Calculations with revPBE+D3(BJ), performed in CP2K, are used to determine the biaxial strain in the (0001) plane at which LaAl2BiO6 (R32) attains a band gap of 2.397 eV, within 0.008 eV. Before these calculations, the structures had been relaxed with PBE. The admissible settings for a run are limited to -1.5, -0.75, 0, +0.75 and +1.5 %.

The search begins at -1.5 %, where the result is 2.509 eV.

At the limit of the range the value obtained was higher than required. The search therefore moves inward to -0.75 %, for which the calculation gives 2.474 eV.

The straight line through the two most recent points crosses the target at about +0.90 %. A run at +0.75 %, the nearest available setting, gives 2.397 eV.

This result lies within the tolerance, and the search ended.